The aim is to find the share of N replaced by C at which the volume per atom of HfTi2Nb3N6 (C2/m) reaches 10.896 Å³, within 0.030 Å³. Calculations with MACE-MPA-0 in MACE are used to answer this. Calculations are available only at the settings 0, 16.7, 50, 83.3 and 100 %.

A first calculation at 100 % gives a value of 11.200 Å³. First run: extreme setting, value too high. Only the settings on one side remain, so 83.3 % comes next. Result: 11.080 Å³.

A straight line through the last two runs reaches the target at about 58 %. The nearest available setting is 50 %, which gives 10.876 Å³. This meets the target of 10.896 Å³ within the tolerance, and the search concludes after three runs.

The following table summarizes every run in the order in which it was performed.

| share replaced (%) | volume per atom (Å³) |
|---|---|
| 100 | 11.200 |
| 83.3 | 11.080 |
| 50 | 10.876 |